This section describes a search among 14 crystals that contain scandium for one whose minimum direct gap equals 5.184 eV, within 0.100 eV. Each candidate is calculated individually with PBEsol in VASP 6.6.1.

For all candidates, the formation energy has already been calculated. The values are collected below.

```json
[
  {"candidate": "Mg2ScGa3O8 (R-3m)", "formation energy (eV/atom)": -2.51},
  {"candidate": "Sc2O3 (R-3)", "formation energy (eV/atom)": -3.58},
  {"candidate": "ScAl3O6 (R-3)", "formation energy (eV/atom)": -3.22},
  {"candidate": "ScGa5N6 (P3m1)", "formation energy (eV/atom)": -0.78},
  {"candidate": "Sc3Zn2AlO8 (R-3m)", "formation energy (eV/atom)": -2.90},
  {"candidate": "MgSc2O4 (R3m)", "formation energy (eV/atom)": -3.30},
  {"candidate": "Sc3AgAs2Se2 (P-4m2)", "formation energy (eV/atom)": -0.87},
  {"candidate": "YScAl2N4 (R3m)", "formation energy (eV/atom)": -1.51},
  {"candidate": "ScAl2GaN4 (P-42m)", "formation energy (eV/atom)": -1.26},
  {"candidate": "ScZn2Se3F (P-6m2)", "formation energy (eV/atom)": -1.32},
  {"candidate": "Sc3Hf2N3O4 (Immm)", "formation energy (eV/atom)": -2.29},
  {"candidate": "ScAl2InO6 (I-42m)", "formation energy (eV/atom)": -2.71},
  {"candidate": "ScAlB2N4 (R3m)", "formation energy (eV/atom)": -0.95},
  {"candidate": "Y3ScO6 (Cmc2_1)", "formation energy (eV/atom)": -3.64}
]
```

In earlier results for crystals that contain scandium, those with a higher formation energy have mostly shown a smaller minimum direct gap. The search makes use of this relation when selecting candidates. The first candidate is ScGa5N6, whose minimum direct gap comes out as 2.037 eV. Since the result falls short of the target, the next candidate should have a lower formation energy. ScAl3O6, at −3.22 eV/atom, is selected and yields 5.176 eV. This is the crystal that was sought, and the search concludes here.